# Finding the pressure at which HfSnO4 (P-4m2) reaches a target volume per atom

The volume per atom of HfSnO4 (P-4m2) is to be brought to 11.100 Å³, within 0.060 Å³, by choosing the pressure. The calculations use ABINIT with PBEsol. Calculations can be done at 0, 5, 10, 15 and 20 GPa and at no other setting.

A first calculation at 20 GPa yields 10.257 Å³. It is known that pressure lowers the volume per atom. With the current value too low, the search continues at 15 GPa, which yields 10.453 Å³. A linear estimate from the last two runs puts the target at about −1.5 GPa. The nearest available setting, 0 GPa, gives 11.217 Å³. Since the target falls between the results at 0 GPa and 15 GPa, a run at 10 GPa, which lies between the two, comes next and gives 10.672 Å³. With the target between the values at 0 GPa and 10 GPa, the setting 5 GPa is chosen next. It gives 10.923 Å³. Both 0 GPa and 5 GPa miss 11.100 Å³, although the target lies between their results and no setting exists between them. The best available choice is 0 GPa, which gives 11.217 Å³. A linear estimate puts the crossing near 2.0 GPa.